**Screening crystals that contain lithium for a target maximum zone-centre phonon frequency without LO shift**

The task is to identify which of 12 crystals that contain lithium has a maximum zone-centre phonon frequency without LO shift of 672.4 cm⁻¹, within 20.0 cm⁻¹. The maximum zone-centre phonon frequency without LO shift is calculated with r2SCAN+D4 in the unnamed code, one candidate at a time. The table below lists the volume per atom of the candidates, taken from earlier calculations.

```
candidate            volume per atom (Å³)
LiMg2InS4 (I-42m)                   22.52
Li4PH (I4_1/a)                      14.20
Li2O (antifluorite)                  7.90
Li3N (P6/mmm)                       10.79
LiH2N (I-4)                          7.69
Li4AsH (I4_1/a)                     15.02
Li3SI (R3)                          20.95
Li4HN (I4_1/a)                       9.46
LiGaSe2 (I-42d)                     22.99
LiAlSe2 (I-42d)                     22.88
LiAlS2 (P6_3/mmc)                   19.27
LiInSe2 (I-42d)                     25.96
```

Earlier results for crystals that contain lithium show that those with a larger volume per atom mostly have a lower maximum zone-centre phonon frequency without LO shift. This guides the choice of candidates.

Starting with Li4PH, one obtains a maximum zone-centre phonon frequency without LO shift of 911.5 cm⁻¹.

The value is above the target. A larger volume per atom is therefore sought, and Li4AsH (15.02 Å³) is calculated next, giving 927.2 cm⁻¹.

The result for Li4AsH moved away from the target, contrary to the rule of thumb. The volume per atom is evidently not the only factor, and the search continues. Since the result is too high, the search moves to a larger volume per atom. The candidate LiAlS2, whose volume per atom is 19.27 Å³, gives 681.8 cm⁻¹.

It is thus the crystal that was sought, and the search ends here.